# Finding the biaxial strain in the (0001) plane that gives AlGaO3 (R3c) a chosen maximum zone-centre phonon frequency without LO shift

We want to find the biaxial strain in the (0001) plane at which AlGaO3 (R3c) has a maximum zone-centre phonon frequency without LO shift of 697.67 cm⁻¹, give or take 3.00 cm⁻¹. To do so, we run calculations with LDA in the unnamed plane-wave code. Only the following settings can be computed: 0, +1.2, +2.4 and +3.6 %.

We begin at 0 %, which gives 721.90 cm⁻¹. The first run already used a setting at one end of the available range, and its result came out too high. That leaves only settings on one side to try, so the next run uses +2.4 %. It gives 688.02 cm⁻¹. A linear estimate from the last two runs puts the target near +1.7 %. The nearest setting we can use is +1.2 %, and it yields 704.76 cm⁻¹. Two adjacent settings, +1.2 % and +2.4 %, produce results on opposite sides of 697.67 cm⁻¹, but both are too far from it to count. The search therefore finds no suitable setting. The closest result belongs to +1.2 %, at 704.76 cm⁻¹, and linear interpolation between the two puts the target near +1.7 %.